## Search among films that contain manganese for a crystal with a given net spin moment per atom

The aim is to find, among 10 films that contain manganese, a crystal whose net spin moment per atom is within 0.060 μB of 1.138 μB. Each candidate is calculated in turn with LDA in CP2K 2026.2. The structures had been relaxed with PBE before these calculations. Previously calculated densities of states near the Fermi level of the candidates are given in the table below.

<table>
<tr><th>candidate</th><th>crystal structure</th><th>film</th><th>DOS within 0.2 eV of the Fermi level (states/eV per atom)</th></tr>
<tr><td>MnNiP(010)</td><td>Pnma</td><td>6.9 Å</td><td>0.756</td></tr>
<tr><td>MnNiGe(11-20)</td><td>P6_3/mmc</td><td>4.1 Å</td><td>0.788</td></tr>
<tr><td>MnZn3(111)</td><td>Cu3Au type</td><td>8.8 Å</td><td>0.542</td></tr>
<tr><td>CaMnBi2(100)</td><td>P4/nmm</td><td>9.1 Å</td><td>0.733</td></tr>
<tr><td>MnNi3(111)</td><td>Cu3Au type</td><td>6.2 Å</td><td>1.243</td></tr>
<tr><td>MnP(001)</td><td>Pnma</td><td>5.9 Å</td><td>0.856</td></tr>
<tr><td>MnNi(110)</td><td>P4/mmm</td><td>10.2 Å</td><td>0.658</td></tr>
<tr><td>Mn2FeGe(100)</td><td>Ama2</td><td>4.2 Å</td><td>0.974</td></tr>
<tr><td>CaMnSi(100)</td><td>P4/nmm</td><td>9.8 Å</td><td>0.829</td></tr>
<tr><td>MnSn2Te6(001)</td><td>–</td><td>8 Å, Sn at the surface</td><td>0.508</td></tr>
</table>

Previous results for films that contain manganese link a higher density of states near the Fermi level mostly to a larger net spin moment per atom, and the choice is based on this. First, MnZn3(111) is calculated, giving 0.894 μB. The value falls short of the target, so CaMnBi2(100), with a higher density of states near the Fermi level of 0.733 states/eV per atom, comes next and gives 0.847 μB. Contrary to the rule of thumb, the result moved away from the target with CaMnBi2(100). Factors other than the density of states near the Fermi level play a role, and we go on. A higher density of states near the Fermi level should raise the result, so MnP(001) (0.856 states/eV per atom) is calculated next, giving 1.109 μB. This is the crystal sought, and the search ends.